The question: at which biaxial strain in the (001) plane does the in-plane stress of CuAg5Sn2 (Pmm2) reach -2.367 GPa, within 0.400 GPa? We answer it with PBEsol calculations in VASP 6.6.1. Runs are possible only at -3, -1.5, +1.5 and +3 %.

The first run is at +1.5 %. It gives 1.966 GPa. The value so far is too high. Since more stretching needs more tensile stress, the next setting is -3 %. It gives -3.530 GPa. The linear estimate from the last two runs is about -2.0 %. We take -1.5 %, the closest available setting. The result is -1.714 GPa. No setting meets the target. -3 % and -1.5 % are neighbours, and -2.367 GPa lies between their results. Neither result is within the tolerance. The closest is -1.5 %, with -1.714 GPa. A straight line between the two results reaches -2.367 GPa at about -2.0 %.